**Mg7V (I4/mmm): finding the biaxial strain in the (110) plane that gives a chosen strain normal to the plane**

The aim here is to find the biaxial strain in the (110) plane that gives Mg7V (I4/mmm) a strain normal to the plane of -1.442 %, within 0.300 %. I ran the calculations with PBE in VASP. The available settings are -2.4, -1.2, +1.2 and +2.4 %. No runs are possible between or beyond these values.

I started at -1.2 %, which gave 1.630 %. The current value is too high. A crystal that is stretched in a plane usually gets thinner across it, so I chose +1.2 % as the next setting. It gave -1.526 %.

Since this lies within the tolerance, no further runs were needed. The search took two runs in total. Interpolating between the runs, I estimate that exactly -1.442 % would be reached at about +1.14 %.